We search 17 crystals that contain oxygen for one whose minimum direct gap equals 2.134 eV within 0.100 eV. Each candidate requires a calculation with LDA, carried out in VASP.

The formation energy of each candidate is known from earlier calculations and is listed in the following table.

```
candidate            formation energy (eV/atom)
ZrTiO4 (I-4m2)                            -3.60
MgGe2O4 (Imma)                            -2.14
Mg2TiGeO6 (R3)                            -2.95
BaZr2PbO6 (Amm2)                          -3.26
Ti2SnPb3O9 (Pmm2)                         -2.36
ZrTiO4 (P-4m2)                            -3.56
Ba2TiSnO6 (Pmm2)                          -3.10
Ba2TaSbO6 (Fm-3m)                         -2.90
TaInGe2O6 (Fm-3m)                         -1.75
BaSn3Pb2O9 (P4/mmm)                       -2.05
ScAlGa2O6 (Cm)                            -2.95
Al2GaInO6 (P-3m1)                         -2.73
Cu4WO4 (I4/mmm)                           -0.99
MgHfBi2O6 (R3)                            -2.56
Al3InO6 (C2/m)                            -2.96
SrCaPb2O6 (I-42m)                         -2.05
SiO2 (Cmcm)                               -3.13
```

In earlier results for crystals that contain oxygen, the formation energy and the minimum direct gap mostly move in opposite directions: a higher formation energy goes with a smaller minimum direct gap. This is used to select the next candidate.

We begin with ZrTiO4 (I-4m2), which gives 2.514 eV. The result exceeds the target. The next candidate therefore has a higher formation energy: BaZr2PbO6 (-3.26 eV/atom), which gives 3.707 eV. For BaZr2PbO6, the value moved away from the target, contrary to the rule of thumb. Evidently the formation energy does not decide the outcome alone, and the search goes on. Since the value lies above the target, Ti2SnPb3O9 follows, with its higher formation energy of -2.36 eV/atom. It yields 2.070 eV. This crystal is therefore the one that was sought, and the search ends here.